Reaching a target volume per atom for CaLi2GeO4 (I-42m) by varying the biaxial strain in the (001) plane

Using Quantum ESPRESSO with PBEsol, we search for the biaxial strain in the (001) plane at which the volume per atom of CaLi2GeO4 (I-42m) comes to 11.176 Å³ within 0.020 Å³. The calculations are limited to a fixed set of settings, namely 0, +1.5, +3 and +4.5 %.

A first calculation at 0 % yields 10.762 Å³.
So far the value is too low. Since stretching a crystal usually gives it more volume, the next run moves to the side that this points to, with +1.5 %, and gives 10.861 Å³.
Going the right way, but not yet far enough, we take the next run at +3 % and obtain 10.999 Å³.
From a linear estimate based on the last two runs, the target lies at about +4.9 %. Running at +4.5 %, the nearest available setting, yields 11.165 Å³.
This meets the tolerance, and the search ends here, having taken four runs in total.